**A screen of crystals that contain calcium for a chosen mean nearest-neighbour distance**

The task: find, among 11 crystals that contain calcium, one with a mean nearest-neighbour distance of 2.856 Å, to within 0.040 Å. Each candidate is calculated separately with SevenNet-0 in SevenNet 0.13.0. The table below gives the mean atomic mass of all candidates. These values are known beforehand.

| candidate | structure | mean atomic mass (u) |
|---|---|---|
| CaTi2Sn2 | P4/nmm | 74.6 |
| NaCa2LaTi4O12 | P-42m | 31.3 |
| CaLi2SiO4 | I-42m | 18.3 |
| SrCaTi2O6 | Imm2 | 31.9 |
| CaNbSnPbO6 | F-43m | 55.5 |
| CaSbBr | Fmmm | 80.6 |
| Ca7La | P-6m2 | 52.4 |
| CaRuO3 | Cmcm | 37.8 |
| SrCaFe2Bi4 | P4mm | 134.4 |
| Ca3AsN | Pm-3m | 41.8 |
| CaZn5 | P6/mmm | 61.2 |

For crystals that contain calcium, a higher mean atomic mass mostly means a larger mean nearest-neighbour distance. We use this to choose the next candidate.

We calculate Ca7La first. It gives 3.868 Å.

Above the target. Next candidate: CaLi2SiO4, with a lower mean atomic mass of 18.3 u. Result: 1.830 Å.

A straight line through the last two results puts the target at a mean atomic mass of about 35.5 u. Of the remaining candidates, CaRuO3 comes nearest (37.8 u). It gives 2.090 Å.

This is too low. So the next crystal should have a higher mean atomic mass. We take Ca3AsN, with mean atomic mass 41.8 u. It gives 2.579 Å.

Result: no match. By the search rule and the data so far, the mean atomic mass should lie between 41.8 u and 52.4 u. The remaining candidates all fall outside this range. Closest result: Ca3AsN, with 2.579 Å.